A search of crystals that contain bismuth for a chosen formation energy

This entry searches 9 crystals that contain bismuth for one whose formation energy is -2.469 eV/atom to within 0.090 eV/atom. Candidates are calculated one after another with SevenNet-l3i5, using SevenNet. For each candidate the volume per atom is already known from earlier calculations, and these values are collected in the following table.

```
candidate            volume per atom (Å³)
Cd2BiSbO6 (R3)                     14.289
Ca2TaBiO6 (P2_1/c)                 14.215
Cs2TlBiF6 (Fm-3m)                  24.684
SrCrCdBiSe6 (F-43m)                28.479
SnPbBi2O6 (R-3)                    16.946
YScAlBiO6 (R3)                     12.782
Bi2SbAs3 (Cm)                      29.669
CsBiTeSe (Pmm2)                    53.248
Pd3Bi2S2 (R-3m)                    21.247
```

Among crystals that contain bismuth, a larger volume per atom has generally gone together with a higher formation energy in earlier results, which helps to decide which candidate to try.

1. Starting with SrCrCdBiSe6, the calculation gives -0.298 eV/atom.
2. As the result is too high, the search moves to a smaller volume per atom and takes YScAlBiO6 (12.782 Å³), which comes out at -2.694 eV/atom.
3. A straight line through the last two results puts the target at a volume per atom of about 14.256 Å³. Of the candidates left, Cd2BiSbO6 comes nearest, at 14.289 Å³, and gives -1.241 eV/atom.
4. The value is too high, which points to a smaller volume per atom. The next choice, Ca2TaBiO6 at 14.215 Å³, yields -2.462 eV/atom.

The result lies within the allowed deviation from the target, and this crystal ends the search.